**Which of the crystals of space group P-4m2 that contain nitrogen has the wanted elastic constant C33**

We searched 9 crystals of space group P-4m2 that contain nitrogen for one with an elastic constant C33 of 99.75 GPa, within 6.00 GPa, computing the elastic constant C33 of each candidate in turn with PET-OMat-S in UPET. From earlier calculations, the candidates have the following values of mean nearest-neighbour distance.

```
candidate   mean nearest-neighbour distance (Å)
B2PN                                     1.7414
KNbCuN2                                  2.2496
KCuMoN2                                  2.2078
TiTlCuN2                                 2.2007
V3Zn3Ga2N2                               2.1858
NaVCuN2                                  2.1039
ScGa5N6                                  1.9869
In4SbP2N                                 2.4934
RbVCuN2                                  2.1872
```

In earlier results for crystals of space group P-4m2 that contain nitrogen, the elastic constant C33 was mostly lower where the mean nearest-neighbour distance was larger. The search uses this as a guide. For KNbCuN2, the first candidate, the elastic constant C33 is 79.81 GPa. As this falls short of the target, we moved to TiTlCuN2, a crystal with a smaller mean nearest-neighbour distance (2.2007 Å), which gives 80.19 GPa. Too low, so a smaller mean nearest-neighbour distance was needed next. V3Zn3Ga2N2, with a mean nearest-neighbour distance of 2.1858 Å, yields 80.23 GPa. The value is below the target, and the next candidate therefore has a smaller mean nearest-neighbour distance. For NaVCuN2, with 2.1039 Å, the result is 102.47 GPa. This is within the tolerance, so the crystal sought has been found after four runs.